Our task is to find the strain along [0001] under uniaxial stress for which the minimum direct gap of SiC (wurtzite) comes to 3.70 eV, allowing a deviation of 0.02 eV. The calculations are done with PW91 in SIESTA 5.4.2. Runs were not possible at arbitrary settings. We could use -3, -1.5, 0, +1.5 and +3 % and no others.

We begin at 0 % and obtain 3.92 eV. The result lies above the target, but from a single run the right direction is unknown. A run at +1.5 % gives 4.02 eV.

From a linear estimate based on the last two runs, about -3.3 % should reach the target. The closest setting available is -3 %, giving 3.70 eV. This meets the target within the tolerance, and the search stops here. All together, three runs were made.